### GaN (wurtzite): pressure against uniaxial strain along z

Question: at which uniaxial strain along z does the pressure of GaN (wurtzite) reach 5.03 GPa, within 0.30 GPa? Calculations with LDA in the unnamed code answer it. We can run at -3, -2.4, -1.8, -1.2 and -0.6 % only.

A first run at -3 % yields 6.59 GPa. Stretching a crystal lowers the pressure in it. With the current value too high, the next setting is -2.4 %, which yields 5.20 GPa. This is within tolerance of the target, so the search ends.